The task is to find, among 14 crystals that contain aluminium, one whose volume per atom is 16.192 Å³ within 0.500 Å³. The volume per atom comes from PBE calculations in SIESTA, run for one candidate at a time. For each candidate the mean atomic mass is already available, as listed here.

| candidate | structure | mean atomic mass (u) |
|---|---|---|
| Ti2AlCu | P4/mmm | 47 |
| InAlSb2 | P-4m2 | 96 |
| V3Al3N8 | P-6 | 25 |
| ZrAlCu2 | Heusler | 61 |
| AlCu3 | Fm-3m | 54 |
| Al2CuPt | P4/mmm | 78 |
| AlCdSbS4 | I-4 | 56 |
| HfAlC2 | P-6m2 | 57 |
| AlIn4BAs6 | C222 | 79 |
| Al3Ni5Ge2 | P4/mmm | 52 |
| Ti3AlN | Pm-3m | 37 |
| ScAlInN3 | Imm2 | 38 |
| TiTaNbAl5 | P4/mmm | 57 |
| Al6Ir | I4/mmm | 51 |

Earlier results for crystals that contain aluminium show that those with a higher mean atomic mass mostly have a larger volume per atom. That guides the choice of the next candidate. The search begins with Ti2AlCu, which gives 15.243 Å³. The last result lies below the target. Going to a higher mean atomic mass, the choice is Al6Ir with 51 u, giving 15.858 Å³. The value is acceptably close to 16.192 Å³, which makes this crystal the answer.